Our goal: tune the biaxial strain in the (0001) plane until the volume per atom of Zr2Ta3C5 (R-3m) comes to 11.64 Å³, to within 0.03 Å³. Each run is a PBEsol calculation done in VASP. Keep in mind that runs are possible only at -3.6, -2.4, -1.2 and 0 %, and at no other setting.

At −1.2 %, our first calculation comes out at 11.43 Å³. The result is too low. It helps to recall that stretching a crystal usually gives it more volume. Following that, we try 0 %, which gives 11.62 Å³. That is within the tolerance, and the search stops after two runs.